### Searching crystals of space group Cm for a wanted band gap

Among 11 crystals of space group Cm, the one with a band gap of 2.72 eV is to be found, to within 0.10 eV. The candidates are calculated one at a time in SIESTA 5.4.2 with PBE. The structures were not relaxed in these calculations. They had already been relaxed with PBEsol.

Before the search is started, the mean atomic mass is known for every candidate, as shown below.

| candidate | mean atomic mass (u) |
|---|---|
| Ni3Pd2Ir3Si8 | 74.39 |
| ScGa3O6 | 35.01 |
| Al5InN6 | 27.81 |
| Hf2SiGe3N8 | 51.07 |
| Cs4V2S5 | 72.17 |
| Ti4SN4O | 29.56 |
| Al8AsP7 | 31.72 |
| Sc3AlGa2N6 | 32.11 |
| TaW2MoP4 | 96.06 |
| GaSb3P4 | 69.86 |
| ZrHf3Si8 | 70.95 |

Earlier results for crystals of space group Cm show that those with a higher mean atomic mass mostly have a smaller band gap. This is used to guide the choice of the next candidate.

To begin with, the band gap of Al8AsP7 is calculated. It is 0.60 eV. The result lies below the target. For this reason Al5InN6 is taken next, as its mean atomic mass is lower (27.81 u). A value of 2.79 eV is obtained. This result lies within the tolerance, and the search among the crystals is stopped here after two runs.